# Finding the isotropic strain that gives Si (diamond) a chosen band gap

At which isotropic strain does the band gap of Si (diamond) reach 0.51 eV, within 0.01 eV? Calculations with PBEsol in the unnamed code answer this. Only the settings -1.34, -1.19, 0, +0.94 and +1.76 % are available for runs.

The first run, at 0 %, gives 0.47 eV. With the result too low and only one point so far, a second run at +0.94 % is needed. It yields 0.52 eV. This meets the target of 0.51 eV within the tolerance, and no further runs are needed. By interpolation between the runs, the setting for exactly 0.51 eV is about +0.752 %.